The goal is a band gap of 1.1 eV for Si3Sn (P-3m1), within 0.1 eV. We vary the thickness of a hydrogen-capped film with (10-10) faces and calculate with PBE in VASP 6.6.1. Calculations are available only at 3.5, 7, 10.5 and 14 Å.

We start at 10.5 Å. This gives 0.3 eV. The value lies below the target. A second run, at 14 Å, gives 0.2 eV and shows the direction.

The value moved away from the target. We go to the other side, to 7 Å, and obtain 0.6 eV. The change was in the right direction but too small. We go further, to 3.5 Å, and obtain 1.1 eV. The target is reached at 3.5 Å, with 1.1 eV. In total, we made four runs.

Below, the runs appear in the order in which they were carried out.

```
thickness (Å),band gap (eV)
10.5,0.3
14,0.2
7,0.6
3.5,1.1
```